This search sought the strain along [100] under uniaxial stress giving Ba2LaNbO6 (C2/m) a uniaxial stress of 1.4 GPa, within 0.3 GPa. All runs used PET-MAD-S 1.6 with UPET 0.3.1. Runs were possible only at -2, -1, +1 and +2 %.

At +2 %, the first run gave 2.8 GPa. The last value came out too high. As more stretching needs more tensile stress, the appropriate side was clear, and -1 % produced -1.5 GPa.

A straight line through the last two runs reached the target at about +1.0 %. The nearest available setting, +1 %, gave 1.4 GPa. The result fell inside the tolerance, so no further runs were made. The search took three runs.

For reference, each run is listed below in order of execution.

```
strain (%),uniaxial stress (GPa)
2,2.8
-1,-1.5
1,1.4
```